To find the share of Li replaced by Al that gives LiCuAu (Imma) a lattice parameter c of 7.1578 Å within 0.0004 Å, I ran PET-MAD-S 1.6 calculations in UPET. The setup allows runs at 0, 8.33, 12.5 and 25 % and at no other settings.

Run one, at 0 %: 7.1661 Å.

With the first run at the limit of the range giving a value that was too high, every remaining setting lies on one side of it. Next in line was 12.5 %, which gave 7.1570 Å.

The target lies between the results at 0 % and 12.5 %, so the next run is at 8.33 %, between them. It gives 7.1580 Å.

That is within the tolerance of the target, so the search ends here.